## A target formation energy among crystals of space group Fmm2

The question is which of 8 crystals of space group Fmm2 has a formation energy of 0.36 eV/atom to within 0.04 eV/atom. The formation energy is obtained candidate by candidate from r2SCAN+rVV10 calculations in VASP. We begin from the volumes per atom obtained in earlier calculations, shown for each candidate in the table that follows.

| candidate | volume per atom (Å³) |
|---|---|
| InB2P3 | 19.15 |
| NbAg3P2Cl2 | 20.81 |
| BN | 8.88 |
| BP | 16.65 |
| InB2As3 | 21.49 |
| InB2N3 | 10.80 |
| InB2Sb3 | 25.95 |
| NbTl3P2Cl2 | 29.14 |

To decide which candidate to try, we rely on earlier results for crystals of space group Fmm2, in which those with a larger volume per atom mostly also have a higher formation energy.

InB2N3 is calculated first, and its formation energy is −0.72 eV/atom.

As this falls short, the next choice is InB2As3, whose volume per atom of 21.49 Å³ is larger, and its result is 0.36 eV/atom.

This crystal satisfies the target of 0.36 eV/atom, which ends the search.